The goal is the biaxial strain in the (110) plane at which Ba2CaWO6 (I4/m) has a volume per atom of 15.8 Å³, to within 0.1 Å³. Each run uses PBE in SIESTA. The choice of setting is limited to -1.2, 0, +1.2 and +2.4 %.

A first calculation at 0 % gives 15.2 Å³. The value so far is too low. Since stretching a crystal usually gives it more volume, the next setting is +1.2 %. It gives 15.4 Å³. That is closer, yet still short of the target. So we continue to +2.4 % and get 15.7 Å³. Close enough to the target of 15.8 Å³. The search ends after three runs.